Searching crystals of space group P3m1 for a wanted volume per atom

The task is to find which of 14 crystals of space group P3m1 has a volume per atom of 14.5 Å³, within 0.6 Å³. For this, the volume per atom of one candidate after another is calculated with MACE-MPA-0, using MACE. Before the search is started, the mean atomic mass is known for every candidate, as shown below.

| candidate | mean atomic mass (u) |
|---|---|
| Zn5PbSe3S3 | 72 |
| Si4Ge3Sn5 | 77 |
| Ni6Ru2Si3Ge | 59 |
| B5SbN6 | 22 |
| AlGa3SbP3 | 56 |
| ScAl5N6 | 22 |
| Ti3VAl2C2 | 34 |
| MnFe2PtGe2 | 84 |
| Ag6TeSe5 | 97 |
| Nb3VSiC3 | 49 |
| Ag2Au7Sn3 | 163 |
| YScGaN3 | 41 |
| Mg3AsP | 36 |
| Zn2TeS | 73 |

From earlier results it is known that, for crystals of space group P3m1, the volume per atom is mostly larger when the mean atomic mass is higher. This rule, which is limited to crystals of space group P3m1, is followed here.

First, YScGaN3 is calculated, and a value of 11.9 Å³ is found. The value is too low. The next candidate is therefore AlGa3SbP3, whose mean atomic mass of 56 u is higher, and 23.1 Å³ is found for it. The next candidate is chosen with a straight line through the last two results, which meets the target at a mean atomic mass of about 44 u. This is closest to Nb3VSiC3 (49 u), which gives 12.0 Å³. Here a search is seen to end without a result. The guiding rule and the values obtained so far suggest that the wanted mean atomic mass lies between 49 u and 56 u. However, no remaining candidate has a mean atomic mass in this window, so no further run is made. The closest value, 12.0 Å³, belongs to Nb3VSiC3.